## Finding the pressure that gives TiNb (R-3m) a set lattice parameter a

The pressure is sought at which the lattice parameter a of TiNb (R-3m) comes to 2.9184 Å (tolerance 0.0020 Å). Method: PET-OMat-S in UPET 0.3.1. Runs are possible only at 0, 2.5, 5 and 10 GPa.

First, at 0 GPa, the result is 2.9583 Å. So far the value is too high, and pressure usually shortens the lattice parameters. This points to 2.5 GPa, giving 2.9581 Å. The trend is right but too small, so 5 GPa follows and gives 2.9497 Å. Not far enough yet. Further on, at 10 GPa, the result is 2.9185 Å. The target of 2.9184 Å is met within the tolerance, and the search stops here.

Each run described so far appears below, first to last.

| pressure (GPa) | a (Å) |
|---|---|
| 0 | 2.9583 |
| 2.5 | 2.9581 |
| 5 | 2.9497 |
| 10 | 2.9185 |